We search for the strain along [0001] under uniaxial stress that brings the transverse strain of GeSnSe4 (P-3m1) to -0.09 %, allowing 0.02 %, using r2SCAN+D3(BJ) in GPAW. The setting can take the values -2.4, -1.2, +1.2 and +2.4 %, and runs at intermediate settings are not possible.

The first run, at -1.2 %, gives 0.11 %. The current result is too high, and a crystal that is stretched in one direction usually shrinks across it. The search accordingly continues with +2.4 % and obtains -0.16 %. A straight line through the last two runs reaches the target at about +1.5 %. The nearest available setting is +1.2 %, which gives -0.09 %. The result is close enough to -0.09 %, and no further runs are needed.